The task: find the biaxial strain in the (10-10) plane that gives LuCuSn (P6_3mc) an in-plane stress of −2.410 GPa, within 0.200 GPa. We use PET-OMAD-S in UPET. The available runs use -1.6, -0.8, +0.8 and +1.6 %, and nothing lies in between.

We start at +0.8 % and obtain 1.075 GPa.

So far the value is too high. We know that more stretching needs more tensile stress. This points to −1.6 % as the next setting, and it yields −2.384 GPa. With this value inside the tolerance, no further run is needed.